## Adjusting biaxial strain in the (001) plane to reach a target volume per atom for Al2SiGeO7 (Cm)

I want the biaxial strain in the (001) plane that brings the volume per atom of Al2SiGeO7 (Cm) to 10.215 Å³, within 0.010 Å³, and I find it through PBEsol calculations in VASP. The available settings are -2.25, -1.5, -0.75 and 0 %. I cannot run the calculation at any other value.

The first run, at 0 %, gives 10.502 Å³. At this point the result was too high. It is known that stretching a crystal usually gives it more volume, so the next run used -0.75 % and gave 10.405 Å³.

A linear estimate from the last two runs puts the target near -2.22 %, so I run at -2.25 %, the closest setting available. It gives 10.214 Å³. The search is complete after three runs, as the result falls within the tolerance.